Which of 12 crystals that contain magnesium has a formation energy of −1.5593 eV/atom, within 0.1000 eV/atom? The formation energy is calculated with r2SCAN in VASP 6.6.1, one candidate at a time.

The mean nearest-neighbour distance of each candidate is known from earlier calculations, as listed below.

```
candidate                  mean nearest-neighbour distance (Å)
MgZn6CdO8 (Pm)                                           1.983
Ca3MgSe4 (Pm-3m)                                         2.922
RbMgF3 (cubic perovskite)                                2.193
MgCd3O4 (Pm-3m)                                          2.319
Mg6Te4SeS (P3)                                           2.616
Mg3ZnAg2 (P6_3/mmc)                                      2.703
MgZn2As2P4 (P-42m)                                       2.472
MgCu2GeSe4 (I-4)                                         2.427
Mg3As2P4 (P-43m)                                         2.520
Mg4HfTiS8 (P222_1)                                       2.442
Mg2GeSnP4 (I-4)                                          2.409
MgZnSiO4 (Cm)                                            1.731
```

Among crystals that contain magnesium, earlier results show that a larger mean nearest-neighbour distance mostly goes with a higher formation energy, and the choice follows this.

For MgZn2As2P4, the first candidate, the formation energy is 0.0114 eV/atom. That is too high, so a crystal with a smaller mean nearest-neighbour distance is next: MgZn6CdO8, whose mean nearest-neighbour distance is 1.983 Å. It gives −1.7428 eV/atom. That is too low, so a crystal with a larger mean nearest-neighbour distance is next: RbMgF3, whose mean nearest-neighbour distance is 2.193 Å. It gives −3.5726 eV/atom. Contrary to the rule of thumb, RbMgF3 takes the result away from the target, showing that mean nearest-neighbour distance is not the whole story. Searching continues. With the value too low, Mg4HfTiS8 is tried next for its larger mean nearest-neighbour distance of 2.442 Å. Result: −1.6427 eV/atom. This is the crystal that was looked for. It meets −1.5593 eV/atom, and the search needed four runs.